The aim is to find, among 11 crystals of space group R3m, a crystal whose band gap is 1.99 eV to within 0.08 eV. The band gap was computed with r2SCAN in VASP 6.6.1, one candidate at a time. All structures were taken from an earlier relaxation with PBEsol. We list below the mean atomic mass of all candidates, which is known beforehand.

```
candidate,mean atomic mass (u)
Ge7Se4S3,65.75
MgSiN2,20.10
Al2In2BiAs3,89.67
Co3Ge2SeS,61.87
AlBN2,16.45
Sc2AlInN4,35.97
Zn3Ga2O6,39.23
ScSbSe3,80.73
NaTiIN,52.94
BiSe3,111.47
Si3Ge5Sn2,68.48
```

In earlier results for crystals of space group R3m, the mean atomic mass and the band gap mostly move in opposite directions, so that a higher mean atomic mass goes with a smaller band gap. We use this to pick candidates.

1. Starting with Co3Ge2SeS, we obtain a band gap of 0.00 eV.
2. The value lies below the target. A crystal with a lower mean atomic mass is therefore next: AlBN2, whose mean atomic mass is 16.45 u. It gives 3.70 eV.
3. Fitting a straight line to the last two results gives a mean atomic mass of about 37.44 u for the target. The next candidate is Sc2AlInN4 (35.97 u), the nearest one remaining, which gives 1.47 eV.
4. The result falls short of the target, which points to a crystal with a lower mean atomic mass. For MgSiN2, with 20.10 u, the value is 2.02 eV.

That matches the target of 1.99 eV, so this is the crystal sought, found after four runs.